For SiO2 (rutile), the biaxial strain in the (001) plane giving a density of 4.26 g/cm³ (within 0.01 g/cm³) is determined by non-SCC DFTB calculations in DFTB+. Calculations are available only at 0, +0.8, +1.6 and +2.4 %.

At +0.8 %, the first run yields 4.38 g/cm³.

The current value is too high, and stretching a crystal usually lowers its density. The search therefore moves to +1.6 %, which yields 4.32 g/cm³.

A straight line through the two latest results meets the target near +2.40 %, so +2.4 % is run next. It gives 4.26 g/cm³.

This lies within the tolerance, and the search is complete.

All runs so far, in chronological order:

| strain (%) | density (g/cm³) |
|---|---|
| 0.8 | 4.38 |
| 1.6 | 4.32 |
| 2.4 | 4.26 |